Using GPAW with HSE06@PBE, we search for the strain along [100] under uniaxial stress at which SnSiO4 (P2_1/c) reaches a minimum direct gap of 4.039 eV, within 0.008 eV. The crystal structures were relaxed beforehand with PBEsol, a different method from the one used for these values. Calculations are available only at the following settings: -1, 0, +1 and +2 %.

At +2 %, the first calculation gives 3.871 eV. Since the first run already sat at one end of the range of settings and its value was too low, the remaining candidates all lie on one side of it. Of these, +1 % comes next, and it gives 3.928 eV.

From a straight line through the two most recent results, the target lies at about -0.9 %. So the next run is at -1 %, the nearest available setting. It gives 4.038 eV. With this, the target of 4.039 eV is met within the tolerance, and the search is complete.